The target is a minimum direct gap of 3.61 eV for SrCaHf2O6 (P4/mmm), within 0.01 eV, and the setting to find is the pressure. The runs used LDA in GPAW. These values rest on structures relaxed with PBE. Settings other than 0, 3, 6 and 12 GPa cannot be run.

I started at 6 GPa, which gives 3.68 eV. The value lies above the target. To learn which way to go, a second run was made at 12 GPa, giving 3.73 eV. The last two runs give a linear estimate of about -2.4 GPa. The next run is at 0 GPa, the nearest setting, and gives 3.62 eV. This lies within the tolerance of the target, which ends the search.